Search over biaxial strain in the (11-20) plane for a target density in Al2GaN3 (P3m1)

For Al2GaN3 (P3m1), the biaxial strain in the (11-20) plane was sought at which the density equalled 4.194 g/cm³ to within 0.009 g/cm³. All runs used PBEsol in VASP. No runs could be made outside the settings -1, 0, +1 and +2 %.

A first calculation at 0 % returned 4.256 g/cm³. It was known that stretching a crystal usually lowers its density. As the current value was too high, the search moved to +2 %, which gave 4.130 g/cm³. A straight-line estimate through the last two results gave roughly +1.0 %. Rounded to the nearest available setting, +1 %, this yielded 4.193 g/cm³. That value lay within the tolerance, and the search was closed.